**Search among crystals of 5 elements by effective hole mass**

Among 12 crystals of 5 elements, the aim is an effective hole mass of 0.524 mₑ within 0.090 mₑ. Candidates are calculated one after another with PBE in CP2K 2026.2. With PBEsol, the crystal structures had been relaxed prior to the calculations reported here. Listed below is the band gap for each candidate, as found in earlier calculations.

```
candidate             band gap (eV)
HfSi2Ge4SnO16 (C2/m)          2.033
ZnCdGeSnO6 (R3)               1.479
KNaY4Cu2S8 (Amm2)             0.831
Cs2Pb2IBr2Cl3 (Pmm2)          1.488
LiHfTiBiO6 (R3)               2.664
La2Y2ScAl3O12 (P-4)           3.494
MgCd4Hg3Se4S4 (P3m1)          0.370
Sc6Al3GaB2N12 (P31m)          2.263
Lu4ScAl2GaO12 (R3)            3.716
YSc2AlGaN5 (Cm)               0.916
ZrHfSi2Ge4O16 (C2/m)          1.682
Sc2Al2GaInN6 (P1)             2.042
```

Among crystals of 5 elements, a larger band gap has mostly gone with a larger effective hole mass in earlier results, and the search uses this as a guide.

First comes Sc2Al2GaInN6, whose effective hole mass comes out as 0.632 mₑ.

Too high. Moving to a smaller band gap, the next choice is HfSi2Ge4SnO16 (2.033 eV), which yields 1.573 mₑ.

The result for HfSi2Ge4SnO16 moved away from the target, against the rule of thumb, so the band gap is not all that counts. The search continues. With the value above the target, YSc2AlGaN5 is tried next for its smaller band gap of 0.916 eV. The result is 0.549 mₑ.

The target of 0.524 mₑ is met within the tolerance by this crystal, and no further candidates are needed.